Which of the crystals that contain palladium has the wanted density of states near the Fermi level

This search goes through 12 crystals that contain palladium to find a density of states near the Fermi level of 0.47 states/eV per atom, within 0.03 states/eV per atom. We calculate the density of states near the Fermi level with RPBE in GPAW for one crystal at a time. Before these calculations, the crystal structures were relaxed with PBE.

Each candidate comes with a known mean atomic mass, as listed below:

| candidate | structure | mean atomic mass (u) |
|---|---|---|
| Co3PdSi3Ge | R3 | 55.0 |
| LiPd2Sn | Heusler | 84.6 |
| AuPd3 | Cu3Au type | 129.1 |
| CaZrPd2Sn2 | R3m | 96.9 |
| FeCoPd2 | Pmm2 | 81.9 |
| NiPdSiGe | Pmn2_1 | 66.5 |
| MnCoPd3Pt3 | P-4m2 | 127.3 |
| YPdC2 | Amm2 | 54.8 |
| CaPd2As2 | I4/mmm | 80.6 |
| PdSi | Pnma | 67.3 |
| PdPtSi2 | Pmn2_1 | 89.4 |
| PdTeSe | C2/m | 104.3 |

Earlier results for crystals that contain palladium show that those with a higher mean atomic mass mostly have a higher density of states near the Fermi level, and this guides the choice of the next candidate.

1. We begin with FeCoPd2 and obtain 0.90 states/eV per atom.
2. This is too high, so the next candidate has a lower mean atomic mass: Co3PdSi3Ge, with 55.0 u. It gives 0.44 states/eV per atom.

The crystal thus fulfils the condition, and the search ends after two runs.